Calculations with r2SCAN, performed in GPAW 26.7.0, are used to find the biaxial strain in the (0001) plane at which SiGe3 (P3m1) has a volume per atom of 21.62 Å³, allowing a deviation of 0.08 Å³. Calculations are available only at the settings -1.5, 0, +1.5 and +3 %.

The initial run is made at 0 % and gives 22.14 Å³. The value so far is too high. Since stretching a crystal usually gives it more volume, the next run used −1.5 %, which gave 21.59 Å³. That result is within the tolerance, and the search is complete after two runs.